We now ask at which thickness of a film with (0001) faces the mean nearest-neighbour distance of Li3Sb (P6_3/mmc) reaches 2.6949 Å, to within 0.0020 Å, and we answer this with calculations using PBE in SIESTA 5.4.2. In answering this, we are restricted to the settings at which a run can be made, namely 4.2, 8.3, 12.5 and 16.7 Å.

The search opens with a run at 4.2 Å, which gives 2.6477 Å. A value that is too low at an end of the range tells us which way to go, since settings exist on one side only. The next step is 12.5 Å, and this run gives 2.6962 Å. Since this is within the tolerance of the target, the search ends at this point.